Among 14 crystals that contain rhenium, a crystal with a density of 18.003 g/cm³, within 0.600 g/cm³, is sought. Candidates are calculated one after the other with MACE-MPA-0 in MACE. Each candidate is listed below with its mean atomic mass, which was known beforehand.

| candidate | structure | mean atomic mass (u) |
|---|---|---|
| K2ReBr6 | Fm-3m | 82.6 |
| ReWMoO9 | P2/m | 50.8 |
| Cd2Re2O7 | Fd-3m | 64.5 |
| FeCuRe2 | Pmm2 | 123.0 |
| Ta2ReW3 | Cmm2 | 183.3 |
| Sr2LiReO6 | I4/m | 46.4 |
| Sr3ReH7 | P6_3/mmc | 41.5 |
| LuAlNiRe | F-43m | 111.7 |
| CaReBiSb | I4/mmm | 139.3 |
| Ca2TiReO6 | Fm-3m | 41.0 |
| NbReW | Cmmm | 154.3 |
| Ta3Re7 | P3m1 | 184.6 |
| MnAlRe | I4mm | 89.4 |
| HfRe2 | P6_3/mmc | 183.6 |

Earlier results for crystals that contain rhenium show that those with a higher mean atomic mass mostly have a higher density. This trend is used to guide the choice of candidates. A first calculation was made for MnAlRe, giving 11.455 g/cm³. The value is too low. The search moves to a higher mean atomic mass. For NbReW, with 154.3 u, the result is 15.706 g/cm³. Since the result was too low, Ta2ReW3 was chosen next for its higher mean atomic mass of 183.3 u. A value of 18.353 g/cm³ was obtained. This crystal is therefore taken to be the one sought, and the search is concluded after three runs.